We need the share of Ba replaced by Sr that brings the lattice parameter a of Ba (bcc) to 4.888 Å, within 0.010 Å. Runs are made with PBEsol in GPAW 26.7.0. The run grid is fixed at 0, 25, 50, 75 and 100 %. Points between these settings cannot be run.

Run 1 at 100 % gives 4.666 Å. Run one was made at an extreme setting and came out too low. That leaves settings on one side only. 50 % is next, with a result of 4.792 Å. The change helped but fell short. A run further out, at 25 %, gives 4.835 Å. Right direction, too small a step. We go on to 0 %. Result: 4.892 Å. This is within the tolerance. The search ends after four runs. Interpolated estimate for exactly 4.888 Å: about 1.8 %.